## Selecting by band gap among crystals that contain tin

My question here is which of 15 crystals that contain tin reaches a band gap of 4.3 eV, with a tolerance of 0.2 eV. I answered it by calculating candidates one after another with HSEsol in VASP 6.6.1. I did not relax the structures with the method used for the properties but beforehand, with PBE. For each candidate the mean atomic mass is already known. It is listed in the following table.

| candidate | mean atomic mass (u) |
|---|---|
| Hf3SnO8 (Amm2) | 65 |
| SrTiSnPbO6 (P4/nmm) | 56 |
| Sn3As4 (Fd-3m) | 94 |
| Si3Ge4Sn (P-43m) | 62 |
| Ti3SnO8 (P3m1) | 33 |
| MgSnSb2 (Ima2) | 97 |
| SnSiO4 (P2_1) | 35 |
| HgSnPN (P3m1) | 91 |
| SnTe (rock salt) | 123 |
| CdSnSbN (P3m1) | 92 |
| SrSnO3 (I4/mcm) | 51 |
| SrSnO3 (cubic perovskite) | 51 |
| Cs2SnPbI6 (P4/mmm) | 135 |
| Si5Ge6Sn (P-4m2) | 58 |
| ZnSnAs2 (P3m1) | 83 |

To choose among the candidates, I rely on a trend seen in earlier results for crystals that contain tin: where the mean atomic mass is higher, the band gap is mostly smaller. The search starts with CdSnSbN. Its band gap is 0.0 eV. As the value is too low, I went on to Ti3SnO8, whose mean atomic mass of 33 u is lower. The calculation gives 5.0 eV. On a linear estimate, the target corresponds to a mean atomic mass of about 41 u. Among the candidates not yet tried, SnSiO4 is closest with 35 u. Its result is 4.2 eV. With this, I have found the crystal sought. The search took three runs.